# Finding the biaxial strain in the (100) plane at which TaW3S8 (Cm) reaches a given density

We want to find the biaxial strain in the (100) plane that brings the density of TaW3S8 (Cm) to 8.349 g/cm³, with a tolerance of 0.020 g/cm³, using LDA calculations in SIESTA. We are restricted to the settings -2, -1, 0, +1 and +2 %, and no other runs can be performed.

We begin at 0 % and obtain 8.090 g/cm³.

At this stage the value is too low. It is known that stretching a crystal usually lowers its density, and so the setting -2 % should bring the value closer to the target. The run gives 8.337 g/cm³. That is close enough to 8.349 g/cm³ to meet the tolerance, and the search is therefore finished.